Using the unnamed code with PBEsol, I determine which of 9 films with (100) faces has an ionisation energy of 8.54 eV, to within 0.10 eV, by calculating one candidate after another.

Known values of the band gap, from earlier calculations, for each candidate:

| candidate | crystal structure | film | band gap (eV) |
|---|---|---|---|
| SrCu2S2(100) | I4/mmm | 11.2 Å | 0.338 |
| KAgSb2S4(100) | C2 | 13.6 Å | 1.222 |
| KLaTiO4(100) | P4/nmm | 7.6 Å | 2.967 |
| SiO2(100) | P4_32_12 | 5.0 Å | 5.743 |
| ThSeO(100) | P4/nmm | 8.0 Å | 1.682 |
| SrS3(100) | Aea2 | 10.1 Å | 0.953 |
| In5Bi2P3(100) | I-4m2 | 4.4 Å | 0.636 |
| CdSO4(100) | Pmn2_1 | 16.3 Å | 2.969 |
| ThSO(100) | P4/nmm | 9.8 Å | 1.729 |

I guide the choice by a trend seen in earlier results for films with (100) faces: those with a larger band gap mostly have a higher ionisation energy. My first calculation is for SrCu2S2(100). It gives 3.83 eV. The last value is too low. I continue with CdSO4(100), whose band gap of 2.969 eV is larger, and get 7.65 eV. Too low. The next candidate has a larger band gap: SiO2(100) (5.743 eV). The result is 8.57 eV. This is the crystal sought. The search is complete.